Goal for Zr2SiGe (Pmn2_1): find the biaxial strain in the (001) plane that gives a mean nearest-neighbour distance of 2.636 Å, to within 0.003 Å. Runs are done in UPET at the PET-OMat-S level. Runs can be done only at -3, -2, -1 and 0 %.

At 0 % the result is 2.655 Å.

So far the value is too high. Known from physics: stretching a crystal usually moves its atoms apart. Next run uses -2 % and gives 2.618 Å.

Straight-line estimate: -1.0 %. The run at -1 %, nearest to it, yields 2.637 Å.

Close enough to 2.636 Å. Stopped after three runs.